Finding the right pressure for a chosen volume per atom in Al (fcc)

We want the pressure at which Al (fcc) has a volume per atom of 15.53 Å³, to within 0.09 Å³, and we find it with MEAM calculations in LAMMPS. Results can be obtained for 0, 3, 6 and 12 GPa and nothing in between.

The first run, at 0 GPa, gives 16.54 Å³. Physics gives a clear hint here, since pressure lowers the volume per atom. As the value so far is too high, the next step is 3 GPa, which yields 15.97 Å³.

The linear estimate from the last two runs is about 5.3 GPa. The nearest setting to that is 6 GPa, and the run there gives 15.50 Å³. With this result inside the tolerance, the search is complete after three runs.